The pressure at which the Fermi velocity of TaNbC2 (R-3m) attains 7.78 ×10⁵ m/s, within 0.01 ×10⁵ m/s, was located by means of WC calculations in Elk 10.4.9. The structures were not relaxed in this step but had already been optimised with PBEsol. Runs are available at 0, 1.5, 3 and 6 GPa and at no other settings.

We began at 1.5 GPa, which yielded 7.68 ×10⁵ m/s. With the value too low and only one run available, the direction was uncertain, so a second calculation was carried out at 6 GPa. It gave 7.78 ×10⁵ m/s. The result is within the tolerance, and no further runs were needed. In total the search took two runs.